## Si5Ge2SnC4 (P3m1): volume per atom against biaxial strain in the (10-10) plane

We look for the biaxial strain in the (10-10) plane at which Si5Ge2SnC4 (P3m1) has a volume per atom of 14.404 Å³. A deviation of up to 0.010 Å³ is accepted. Each run is a PET-OMAD-S calculation with UPET. Runs can be done at 0, +0.5, +1 and +1.5 % and nowhere else. Any answer has to come from one of these settings.

The search begins at +1.5 %, with a result of 14.502 Å³. So far the result is too high. From physics, stretching a crystal usually gives it more volume. The next setting is chosen on the side this points to. +1 % gives 14.407 Å³. The result falls within the tolerance. The search is done, with two runs in total.